This search looks for the share of O replaced by Se at which GeO2 (P3_121) has a formation energy of −0.45 eV/atom, within 0.07 eV/atom. Each run uses SevenNet-0 in SevenNet. Runs are available only at 0, 66.7, 83.3 and 100 %.

The search starts at 66.7 %. The result is −0.61 eV/atom. This is below the target. A second run at 0 % is needed to see the trend. It gives −1.67 eV/atom. A straight line through the last two results meets the target near 77 %. The run at 83.3 % gives −0.41 eV/atom. No further runs are needed. The tolerance is met.